Finding a wanted electron affinity among films with (11-20) faces

Which of 12 films with (11-20) faces has an electron affinity of 3.284 eV, within 0.060 eV? You calculate the electron affinity for one candidate at a time with LDA in GPAW. A separate PBEsol relaxation fixed the crystal structures before this step.

The following table shows, for each candidate, the band gap that earlier calculations report.

```
candidate       crystal structure                    film  band gap (eV)
Hg2AsI(11-20)                 R3m                   4.5 Å          2.018
ZnCdTe2(11-20)                R3m                   4.4 Å          2.284
TaAgO3(11-20)                R-3c                  10.9 Å          1.726
MgBeO2(11-20)                P3m1                   4.5 Å          3.230
In2CS(11-20)                  R3m                   5.7 Å          0.366
In2PN(11-20)                  R3m                   3.8 Å          1.583
CdHgTeS(11-20)               P3m1                   4.4 Å          1.920
Al2TeC(11-20)                 R3m                   3.6 Å          1.417
GaAlN2(11-20)                   –  8 Å, Al at the surface          2.180
GaInSbP(11-20)                R3m                   6.4 Å          0.230
GeS(11-20)                    R3m                   9.4 Å          0.730
Al3AsP2(11-20)               P3m1                   9.8 Å          0.821
```

For films with (11-20) faces, previous calculations show that band gap and electron affinity mostly move in opposite directions. A larger band gap thus points to a smaller electron affinity, and we choose accordingly.

First you compute Al3AsP2(11-20) and get 4.904 eV. The value is too high. Next is MgBeO2(11-20), whose band gap of 3.230 eV is larger, and the result is 2.545 eV. The last two points suggest, on a straight line, a band gap of roughly 2.475 eV. Among the remaining crystals ZnCdTe2(11-20) is closest, at 2.284 eV. Its result is 3.259 eV. The value is close enough to 3.284 eV, so this crystal is the answer.